# Tuning the mean nearest-neighbour distance of GaP (zinc blende) by varying the strain along [001] under uniaxial stress

The question is at which strain along [001] under uniaxial stress the mean nearest-neighbour distance of GaP (zinc blende) reaches 2.3324 Å, within 0.0005 Å. I answered it with LDA calculations in the unnamed plane-wave code. We can run the calculations at -1.6, -0.8, 0, +0.8 and +1.6 % and at no other setting.

Starting at 0 %, the result is 2.3345 Å. So far the value is too high. The next setting follows from the fact that stretching a crystal usually moves its atoms apart, which points to -1.6 %. Its result is 2.3301 Å. Drawing a straight line through the last two results gives roughly -0.76 %. The next run is at -0.8 %, the nearest available setting, and gives 2.3322 Å. This is close enough to 2.3324 Å, and the search ends after three runs.